Setting the density of YNiBi (half-Heusler) by adjusting the biaxial strain in the (001) plane

Question: at which biaxial strain in the (001) plane does the density of YNiBi (half-Heusler) reach 8.881 g/cm³, within 0.040 g/cm³? Calculations with PBEsol in GPAW answer it. The only available settings are -3, -1.5, 0, +1.5 and +3 %.

A first run at 0 % yields 9.099 g/cm³. Stretching a crystal usually lowers its density. With the current value too high, the next setting is +3 %, which yields 8.686 g/cm³. The linear estimate from the last two runs is about +1.6 %, so the next run is at +1.5 %, the nearest setting: 8.891 g/cm³. With this result inside the tolerance, the search is complete.